**Films with (010) faces that contain phosphorus: selecting by ionisation energy**

Target: an ionisation energy of 5.19 eV, within 0.03 eV. Candidates: 10 films with (010) faces that contain phosphorus. Method: PBE in VASP, one calculation at a time. Below is the mean nearest-neighbour distance for each candidate, taken from earlier calculations.

\begin{tabular}{lrrr}
\hline
candidate & crystal structure & film & mean nearest-neighbour distance (Å) \\
\hline
Ga3AsP2(010) & Imm2 & 17.8 Å & 2.3901 \\
In3AsPN(010) & Cm & 8.1 Å & 2.3005 \\
Ca4AsPI2(010) & C2/m & 4.4 Å & 2.8371 \\
Ga4SbAs2P(010) & Cm & 10.3 Å & 2.4493 \\
AlGaInP3(010) & Cm & 4.0 Å & 2.3455 \\
Al3SbAsP(010) & Imm2 & 8.2 Å & 2.4536 \\
Al2SbP(010) & Cm & 6.2 Å & 2.4423 \\
AlGa2InP4(010) & Cm & 9.9 Å & 2.3851 \\
In3SbAsP(010) & Imm2 & 8.9 Å & 2.6509 \\
Ga6As5P(010) & Cm & 12.1 Å & 2.4355 \\
\hline
\end{tabular}

Earlier data on films with (010) faces that contain phosphorus help here. Those with a larger mean nearest-neighbour distance tend to have a lower ionisation energy. So the mean nearest-neighbour distance points to the next candidate.

The search begins with Ga6As5P(010), whose ionisation energy is 4.94 eV.

Too low. Next comes a crystal with a smaller mean nearest-neighbour distance, AlGaInP3(010) (2.3455 Å). Result: 5.68 eV.

A straight line through the last two results puts the target at a mean nearest-neighbour distance of about 2.4051 Å. Of the candidates left, Ga3AsP2(010) comes nearest, at 2.3901 Å. It gives 5.09 eV.

By a linear estimate the target lies at a mean nearest-neighbour distance near 2.3825 Å. Among those left, AlGa2InP4(010) is closest (2.3851 Å). Its result: 5.40 eV.

The search ends without a match. The results so far and the search rule place the wanted mean nearest-neighbour distance between 2.3851 Å and 2.3901 Å. No untried candidate has a mean nearest-neighbour distance in that range. The closest result was that of Ga3AsP2(010), at 5.09 eV.